For 12 films that contain zinc, the task is to find one whose surface energy equals 0.92 J/m² within 0.03 J/m², by calculating the surface energy of single candidates in the unnamed code with r2SCAN.

The mean nearest-neighbour distance of each candidate is known from earlier calculations and is listed below.

```
candidate           crystal structure    film  mean nearest-neighbour distance (Å)
SrZnO2(010)                      Pnma   6.6 Å                               2.0456
Mg2Zn3TeSe4(11-20)                R3m   8.2 Å                               2.4634
MgZn2Cd2Te5(11-20)                R3m   6.7 Å                               2.6781
Mg4ZnO5(010)                     Immm   4.2 Å                               2.0992
Mg2ZnSi2(001)                    P2/c  16.7 Å                               2.5595
SrZnAu5(100)                    I-4m2   7.1 Å                               2.7581
Zn5TeSe2S2(100)                  Imm2   4.0 Å                               2.3285
ZnHgS2(10-10)                  P6_3mc   6.8 Å                               2.3201
MgZn2N2(10-11)                  P-3m1   7.7 Å                               2.0675
Mn2ZnO6(10-11)                  P-31m  11.9 Å                               1.8003
Zn2Cd2HgS5(11-20)                 R3m   4.0 Å                               2.3482
Na6ZnSn2(010)                    C2/m   8.2 Å                               2.9035
```

In earlier results for films that contain zinc, the mean nearest-neighbour distance and the surface energy mostly move in opposite directions: a larger mean nearest-neighbour distance goes with a lower surface energy. This trend is used in selecting the next candidate. The search begins with MgZn2Cd2Te5(11-20), giving 0.31 J/m². Being below the target, the result points to a smaller mean nearest-neighbour distance. For SrZnO2(010) (mean nearest-neighbour distance 2.0456 Å), the calculation gave 1.08 J/m². A straight line through the last two results put the target at a mean nearest-neighbour distance of about 2.1770 Å. Of the remaining candidates, Mg4ZnO5(010) came nearest (2.0992 Å) and gave 1.04 J/m². Since the value was above the target, ZnHgS2(10-10) was tried next, with a larger mean nearest-neighbour distance of 2.3201 Å. The result was 0.33 J/m². The range from 2.0992 Å to 2.3201 Å is indicated for the mean nearest-neighbour distance of the wanted crystal by the results so far and by the rule used to guide the search. No untried candidate is found in that range, so the search is closed without a result. The closest value obtained was that of Mg4ZnO5(010), 1.04 J/m².